This entry tracks a search for the strain along [100] under uniaxial stress that brings the transverse strain of Pd5PtSiGe2 (Pm) to 0.66 %, within 0.09 %, using PBE calculations in VASP 6.6.1. Calculations are available only at the following settings: -2, -1, +1 and +2 %.

A first calculation at −1 % yields 0.47 %. The value so far is too low. Since a crystal that is stretched in one direction usually shrinks across it, the next setting to try is −2 %, which gives 0.94 %. Neither −2 % nor −1 % gives a result within the tolerance, although these two neighbours enclose the target of 0.66 %. A straight line between their results reaches the target near −1.4 %. The best available setting is −1 %, which gives 0.47 %.